# Finding the isotropic strain that gives ZrS2 (CdI2 type) a chosen width of the top valence band

This entry seeks the isotropic strain at which ZrS2 (CdI2 type) has a width of the top valence band of 2.28 eV. A deviation of 0.01 eV is accepted. The runs use PBE+D3(BJ) in the unnamed code. Runs are available only at the following settings: -2.39, -0.76, -0.27 and 0 %.

The search starts at 0 %. The value there is 2.07 eV. The first setting tried was the outermost one available. The value it produced was too low. Only one direction is left open. The next run uses -0.76 % and returns 2.14 eV. A straight line through the last two runs reaches the target at about -2.28 %. The nearest available setting is -2.39 %. It gives 2.28 eV. This is close enough to the target. No further runs are needed.